The task is to find the share of Se replaced by S that gives MnIn2AgSe4 (I-42m) a lattice parameter c of 11.248 Å. The result may differ from the target by 0.020 Å. Each run uses PBEsol in GPAW. The only settings that can be computed are 0, 25, 50, 75 and 100 %.

The search starts at 25 %. The result is 11.573 Å. The result is above the target. A single run gives no direction. So a second run follows at 50 %, and it gives 11.376 Å. Drawing a straight line through the last two results gives about 66 % for the target. The nearest setting available is 75 %. It yields 11.332 Å. The last step went the right way but not far enough. The next run is at 100 %, further on. It gives 11.243 Å. This value is close enough to 11.248 Å. The search ends after four runs.